Using Quantum ESPRESSO with PBE+D3(BJ), a series of runs for Rb5PI2 (P4/mmm) was made to locate the pressure that gives a minimum direct gap of 0.883 eV to within 0.020 eV. Runs are restricted to 0, 0.5, 1 and 2 GPa.

At 0 GPa, the initial value is 0.721 eV. At the outermost setting the value already fell short of the target, which leaves settings on one side only. Of these, 0.5 GPa is run next, with a result of 0.838 eV. Still short of the target, the search continues further on at 1 GPa, where the result is 0.956 eV. The settings 0.5 GPa and 1 GPa are neighbours among those available, and the target of 0.883 eV lies between their results. Neither result is within the tolerance, however. The closer of the two is 0.5 GPa, with 0.838 eV, and a straight line between the two results reaches 0.883 eV at about 0.69 GPa.